Which pressure yields the wanted mean nearest-neighbour distance for SiO2 (P6_222)

Runs with PBE+D3(BJ) in VASP search for the pressure that brings the mean nearest-neighbour distance of SiO2 (P6_222) to 1.605 Å, within 0.001 Å. The available settings are 0, 2.5, 5 and 10 GPa, and nothing in between can be run.

Starting at 0 GPa yields 1.618 Å. Because pressure usually brings the atoms closer together, a value that is too high calls for a move toward 2.5 GPa. There the result is 1.611 Å.

From the last two runs, a linear estimate gives roughly 4.6 GPa. 5 GPa is the nearest setting on offer, and it yields 1.605 Å. That is within the tolerance of the target, so the search ends.